## Data on crystals of the Cu3Au type: selection by Debye temperature

Sought: a crystal among 9 crystals of the Cu3Au type whose Debye temperature is 284.4 K, within 3.0 K. The Debye temperature is obtained with PBE in GPAW 26.7.0, for one candidate at a time. Earlier calculations provide the volume per atom of every candidate. The values are shown below.

```
candidate,volume per atom (Å³)
MnPt3,15.14
SrGa3,23.29
PtW3,15.83
Ti3Ag,17.15
CuRh3,13.78
LuGa3,18.74
AlAg3,17.14
GaPt3,15.30
CoPd3,14.44
```

Among crystals of the Cu3Au type, a larger volume per atom has mostly been found together with a lower Debye temperature in earlier results, and the selection was guided accordingly. For the first candidate, SrGa3, a value of 258.3 K is found. With the result too low, LuGa3 is taken next, as its volume per atom of 18.74 Å³ is smaller. It gives 264.0 K. The last value lies below the target. Moving to a smaller volume per atom, Ti3Ag (17.15 Å³) is calculated, and 281.7 K is obtained. The target of 284.4 K is matched within the tolerance by this crystal, and the search was closed after three runs.